Target: an ionisation energy of 6.801 eV for Sn3Se4S2 (single layer), with a tolerance of 0.002 eV. The setting to vary is the strain along the line at right angles to a shortest lattice vector under uniaxial stress, and the calculations use HSE06@PBE in GPAW. The crystal structures had been relaxed with r2SCAN before these calculations. The settings available for the runs are -2, -1, 0, +1 and +2 %, and no others.

At 0 %, the first result is 6.783 eV. This falls short of the target. A second run at -2 % shows how the value responds, giving 6.612 eV. Wrong direction. Going to the other side, at +1 %, gives 6.794 eV. This moved in the right direction, though not far enough. The next run is further on, at +2 %, and gives 6.800 eV. That result is close enough to the target of 6.801 eV, and we stop after four runs.